## Determination of the shear strain between [11-20] and [1-100] that yields a prescribed Fermi velocity in Ru (hcp)

The aim is a Fermi velocity of 6.84 ×10⁵ m/s for Ru (hcp), with a tolerance of 0.01 ×10⁵ m/s. The required shear strain between [11-20] and [1-100] is located by a series of PBEsol calculations in Quantum ESPRESSO 7.5. The settings considered here are restricted to 0, +2.25, +4.5 and +6.75 %.

A first calculation at 0 % gives 7.01 ×10⁵ m/s. The first calculation used the setting at one end of the range and gave a value above the target. The search was accordingly restricted to the remaining side, where +2.25 % yielded 6.99 ×10⁵ m/s. The change was in the correct direction but insufficient. A run further on, at +4.5 %, yields 6.92 ×10⁵ m/s. From a straight line through the two most recent results, the target is expected at about +7.1 %. The run is made at +6.75 %, the nearest available setting, and gives 6.85 ×10⁵ m/s. With this value, the target of 6.84 ×10⁵ m/s is met within the tolerance, so the search was ended after four runs.

The following table gathers every run reported here, in order of execution.

```
strain (%),mean Fermi velocity (×10⁵ m/s)
0,7.01
2.25,6.99
4.5,6.92
6.75,6.85
```